Among 11 elemental crystals, we seek one with a Fermi velocity of 6.6 ×10⁵ m/s within 0.4 ×10⁵ m/s. The Fermi velocity is calculated for one candidate at a time with RPBE in the unnamed code.

The volume per atom of each candidate, known from earlier calculations, is listed below.

| candidate | volume per atom (Å³) |
|---|---|
| Ru (fcc) | 14.03 |
| Ni (fcc) | 11.22 |
| W (bcc) | 16.33 |
| Co (fcc) | 11.22 |
| Pd (fcc) | 15.77 |
| In (hcp) | 29.05 |
| Fe (bcc) | 11.72 |
| Ti (hcp) | 17.90 |
| Au (bcc) | 18.53 |
| Au (fcc) | 18.49 |
| Sb (bcc) | 27.87 |

Within elemental crystals, a larger volume per atom has mostly been found together with a higher Fermi velocity in previous results, and this observation informs which candidate is examined next.

The search starts with Co, which gives 3.7 ×10⁵ m/s. With the result too low, Ru is selected for its larger volume per atom (14.03 Å³). Its calculated value is 6.5 ×10⁵ m/s. This identifies the crystal sought, and no further candidates need to be examined.